We search 15 crystals of space group Imm2 for a volume per atom of 16.90 Å³ within 0.80 Å³, running PBE in VASP 6.6.1 on one candidate after another. Each candidate's mean atomic mass is already known and appears below.

```
candidate    mean atomic mass (u)
La2Pt2SiGe                    128
ScAlBi2O6                      59
ZnCd2TeSe2                     96
Zn3Ge3P4Cl4                    49
Zn3SeS2                        57
Zr2SiGeO8                      34
SmTiVFe10                      62
CaZrSi2Sn2                     71
Ge5Se2S3                       62
Fe6As2P                        57
Cd2HgSe2S                     103
BaCaHf2O6                      63
YV5Al7                         41
BaSrSb                        116
GeSb2Te3Se                    111
```

The choice draws on earlier results for crystals of space group Imm2: where the mean atomic mass is higher, the volume per atom is mostly larger as well.

First, Zn3SeS2 yields 21.27 Å³.

To bring the value down, we pick a crystal with a lower mean atomic mass, YV5Al7 at 41 u. It gives 16.42 Å³.

The result lies within the tolerance, so this is the crystal we look for, found after two runs.